Question: which pressure gives Rh (fcc) a mean nearest-neighbour distance of 2.6634 Å, within 0.0030 Å? It is answered by runs with PBEsol in VASP. At settings other than 0, 5, 10, 15 and 20 GPa, no runs are possible.

To begin, 0 GPa is tried, giving 2.6723 Å. Known from physics: pressure usually brings the atoms closer together. With the current value too high, the search moves to 10 GPa and obtains 2.6447 Å. A straight line through the last two runs reaches the target at about 3.2 GPa. The nearest available setting is 5 GPa, which gives 2.6579 Å. As the target of 2.6634 Å sits between the results of the neighbouring settings 0 GPa and 5 GPa and neither is within the tolerance, no setting fits. 5 GPa is the closer of the two, at 2.6579 Å. Drawing a straight line between the two results, the target would be met at about 3.1 GPa.